### Si7Sn (P-43m): biaxial strain in the (001) plane required for a target strain normal to the plane

The task is to find the biaxial strain in the (001) plane that brings the strain normal to the plane of Si7Sn (P-43m) to 0.56 %, within 0.10 %, with PET-OMAD-S calculations in UPET. No settings other than -1, -0.5, +0.5 and +1 % were accessible to the calculations.

The initial run at -1 % yields 1.01 %. It is known that a crystal that is stretched in a plane usually gets thinner across it. As the current value is too high, the next run uses -0.5 % and gives 0.52 %. With this value inside the tolerance, no further runs are needed.